# Picking one of the crystals of three elements by its minimum direct gap

Which of these 14 crystals of three elements has a minimum direct gap of 4.592 eV, within 0.200 eV? To answer that, the candidates were calculated one at a time with r2SCAN+rVV10 in VASP. The table below lists the volume per atom for each candidate, as known from earlier calculations.

| candidate | structure | volume per atom (Å³) |
|---|---|---|
| Sc4GeTe7 | P-3m1 | 29.61 |
| VCoSi | half-Heusler | 12.92 |
| HgSnS2 | R3m | 25.85 |
| Sn4TeS7 | R3m | 23.72 |
| BiIO | P4/nmm | 24.55 |
| AlIn2As3 | P3m1 | 26.27 |
| HfIN | R-3m | 20.56 |
| AlBN2 | R3m | 8.18 |
| Ca3SbAs | Pm-3m | 32.56 |
| In3As2P | I-4m2 | 27.26 |
| TiSiO4 | F-43m | 20.47 |
| GaInS2 | P-3m1 | 23.90 |
| NaMgAs | P4/nmm | 22.59 |
| SrMgSe2 | P4/mmm | 26.10 |

A helpful pattern from earlier work on crystals of three elements is that those with a larger volume per atom mostly have a smaller minimum direct gap. We can use that to decide which candidate to try.

For the first run I took Sn4TeS7, and the result is 0.319 eV. Too low, so the next choice is a crystal whose volume per atom is smaller. That is AlBN2, at 8.18 Å³, and it comes out at 4.574 eV. That is close enough to 4.592 eV, so the search stops with this crystal.